We want the biaxial strain in the (100) plane at which Cd3Pt3SnSb (Pm) has an in-plane stress of -0.8 GPa, within 0.1 GPa. The calculations for this are done with PET-OMat-S in UPET. Only the settings -2, -1, +1 and +2 % can be used for the runs, so we have to pick from this list.

Our first run is at +2 %. It gives 1.2 GPa. So far the value is too high. Here some physics helps: more stretching needs more tensile stress. Following that, we try -1 % and get -0.8 GPa. This falls within the tolerance, so the search is finished.